The exercise asked which of 11 crystals that contain germanium had a bulk modulus of 59.0 GPa, within 5.0 GPa. The bulk modulus was calculated with SevenNet-0 in SevenNet 0.13.0, one candidate at a time. Each candidate's volume per atom had been calculated earlier. The values were as follows.

```json
[
  {"candidate": "Co3IrSiGe (Pm)", "volume per atom (Å³)": 12.148},
  {"candidate": "CoNiSiGe (P2_1/m)", "volume per atom (Å³)": 12.581},
  {"candidate": "In2GeSnO7 (Cm)", "volume per atom (Å³)": 14.367},
  {"candidate": "TiReGe (P-62m)", "volume per atom (Å³)": 15.040},
  {"candidate": "MgSi2Ge2Sn3N8 (P1)", "volume per atom (Å³)": 13.405},
  {"candidate": "HfGeSO2 (P4/mmm)", "volume per atom (Å³)": 16.741},
  {"candidate": "GeSn3F8 (C2)", "volume per atom (Å³)": 19.014},
  {"candidate": "CoRuSiGe (P4mm)", "volume per atom (Å³)": 12.402},
  {"candidate": "Ni8SiGe7 (Pm)", "volume per atom (Å³)": 13.448},
  {"candidate": "Ni4Pt4Si7Ge (Pm)", "volume per atom (Å³)": 14.036},
  {"candidate": "NiPd2IrGe2 (P2_1/m)", "volume per atom (Å³)": 14.858}
]
```

Among crystals that contain germanium, earlier results showed that the bulk modulus was mostly lower where the volume per atom was larger. The search followed this trend. A first run was made for Co3IrSiGe, giving 167.0 GPa. The last value exceeded the target, so GeSn3F8, with its larger volume per atom of 19.014 Å³, was calculated next, giving 7.0 GPa. From the last two results, a linear estimate gave a volume per atom of about 16.783 Å³. Of those not yet calculated, HfGeSO2 was nearest at 16.741 Å³. It gave 133.1 GPa. After three runs, the search was stopped. The results gathered and the guiding rule placed the volume per atom of the wanted crystal between 16.741 Å³ and 19.014 Å³, but no remaining candidate had a value there. Of the crystals computed, GeSn3F8 came closest, with 7.0 GPa.